Here 9 crystals that contain phosphorus are searched for a minimum optical phonon frequency of 204 cm⁻¹, within 4 cm⁻¹, with one candidate at a time calculated by PBE in VASP 6.6.1.

Listed below is the volume per atom of each candidate, taken from earlier calculations.

```
candidate,volume per atom (Å³)
RuAsP (Pmn2_1),15.912
In4SbAs2P (P-42m),30.453
Al2PN (Pmc2_1),14.997
Al2B3P5 (C2),14.955
Ca6AsPCl6 (P4/mmm),27.126
AlGaSbP (R3m),25.474
Al3AsP2 (Pmn2_1),21.708
Al3BP4 (P-43m),18.346
Al4Sb2AsP (R3m),26.052
```

The choice is guided by earlier results for crystals that contain phosphorus: in these, a larger volume per atom mostly comes with a lower minimum optical phonon frequency. To begin with, Al2PN is calculated and yields 137 cm⁻¹. The value falls short, so the choice falls on a smaller volume per atom: Al2B3P5 (14.955 Å³) yields 205 cm⁻¹. The crystal thus meets the target within the tolerance, and the search ended.